# Searching films with (11-20) faces for a target ionisation energy

Among 11 films with (11-20) faces, we seek one whose ionisation energy is 3.5 eV within 0.1 eV, calculating candidates one by one with PBE0@PBE in GPAW. Geometries come from a separate, earlier relaxation with PBE. Values of the band gap, known from earlier calculations, are given for each candidate in the table below.

| candidate | crystal structure | film | band gap (eV) |
|---|---|---|---|
| BeCdTeSe(11-20) | P3m1 | 6.2 Å | 3.43 |
| LiTaO3(11-20) | R3c | 5.2 Å | 6.31 |
| Mg3TeSeS(11-20) | P3m1 | 6.4 Å | 3.81 |
| SiSnC2(11-20) | P3m1 | 6.7 Å | 2.14 |
| GaInN2(11-20) | – | 7 Å, Ga at the surface | 2.44 |
| Al2InSb3(11-20) | P3m1 | 4.5 Å | 2.58 |
| AlGaB2N4(11-20) | P3m1 | 4.3 Å | 3.53 |
| Ga3AlAs4(11-20) | P3m1 | 6.1 Å | 2.17 |
| AlIn2AsP2(11-20) | P3m1 | 4.2 Å | 3.25 |
| GaAlN2(11-20) | P3m1 | 4.8 Å | 3.47 |
| Sr2NF(11-20) | R-3m | 7.6 Å | 2.10 |

For films with (11-20) faces, earlier results link a larger band gap with a higher ionisation energy in most cases, which indicates where to look next.

The search opens with LiTaO3(11-20), at 7.9 eV. With the result above the target, the search moves to a smaller band gap and takes SiSnC2(11-20) (2.14 eV), which gives 5.9 eV. The value is too high, which points to a smaller band gap. The next candidate, Sr2NF(11-20) at 2.10 eV, gives 3.5 eV. This crystal meets the target of 3.5 eV, so the search ends after three runs.